## The strain along [001] under uniaxial stress needed for a given volume per atom of ZrHfO4 (P-4m2)

Here I looked for the strain along [001] under uniaxial stress that gives ZrHfO4 (P-4m2) a volume per atom of 11.244 Å³, allowing a deviation of 0.010 Å³. All runs used PBEsol in CP2K. Keep in mind that we can only run the calculations at 0, +1, +2 and +3 %, so the answer has to be one of those settings.

At 0 %, the starting point, the result is 10.978 Å³. The current result is too low, and stretching a crystal usually gives it more volume. Putting those two together, the next setting to try was +2 %. It gave 11.156 Å³.

Drawing a straight line through the last two results puts the target at roughly +3.0 %. The closest setting I could use is +3 %, and it gives 11.242 Å³. This result is within the tolerance, which ends the search.